Lattice parameter a of BaHf2PbO6 (Pmm2) as a function of share of O replaced by N

We seek the share of O replaced by N that brings the lattice parameter a of BaHf2PbO6 (Pmm2) to 4.196 Å, within 0.001 Å, using MACE-MPA-0 calculations in MACE. Only the settings 0, 4.17, 8.33 and 16.67 % are available for calculation.

First run, at 8.33 %: 4.185 Å. Below the target, with no direction known from a single run. Run 2, at 16.67 %: 4.170 Å. By a straight line through the last two points, the target lies at about 2.2 %. Next run at 4.17 %, the nearest possible setting, gives 4.190 Å. The last two runs, joined by a straight line, put the target near 0.4 %. Run at 0 %, the closest available: 4.196 Å. The target is 4.196 Å, and this result is within the tolerance. Total: four runs.